## Search for a target surface energy among films that contain antimony

We sought the crystal among 11 films that contain antimony whose surface energy is 1.88 J/m², within 0.04 J/m². The surface energy was calculated for one candidate at a time with PET-OMAD-S+D3(BJ) in UPET.

For each candidate, the mean nearest-neighbour distance has been calculated previously. The values are collected below.

```
candidate	crystal structure	film	mean nearest-neighbour distance (Å)
Al2Ga4Sb3As3(010)	Cm	12.5 Å	2.4857
In5SbAs4(11-20)	R3m	4.4 Å	2.6169
Sb4Te3Se3(010)	C2/m	6.2 Å	2.7518
AlGa2Sb3(100)	I-4m2	8.8 Å	2.6290
IrSbTe(100)	Pca2_1	9.6 Å	2.5721
Al3SbAsP(010)	Cm	6.1 Å	2.4061
Al4SbAsP2(010)	Cm	6.1 Å	2.3854
Ir2SbAsS2(001)	P2_1	11.8 Å	2.3523
Bi3SbTe4Se2(010)	Cm	4.3 Å	2.7323
Al2InSb3(11-20)	P3m1	4.4 Å	2.6498
CdSb(010)	Pbca	12.2 Å	2.7535
```

In earlier results for films that contain antimony, crystals whose mean nearest-neighbour distance is larger mostly have a lower surface energy. We rely on this trend when selecting candidates. The first calculation, for AlGa2Sb3(100), gave 0.80 J/m². The value was too low. The next candidate, Ir2SbAsS2(001), has a smaller mean nearest-neighbour distance of 2.3523 Å, and it gave 1.89 J/m². It is therefore the crystal that was looked for. The search required two runs.